Search over share of Al replaced by In for a wanted volume per atom of Al2GaAsP2 (Cm)

The share of Al replaced by In at which the volume per atom of Al2GaAsP2 (Cm) reaches 22.0 Å³, within 0.2 Å³, was determined by calculations with PBEsol in the unnamed code. The settings at which runs are possible are limited to 0, 25, 50, 75 and 100 %.

At 75 %, the first run gave 23.5 Å³. Too high a value was obtained, and one run does not show which way to go. A second run at 50 % gave 22.7 Å³.

By a linear estimate through the last two runs, about 28 % would be needed. At 25 %, the nearest setting available, 21.9 Å³ was obtained. With this result the target of 22.0 Å³ is reached within the tolerance, and the search was ended after three runs.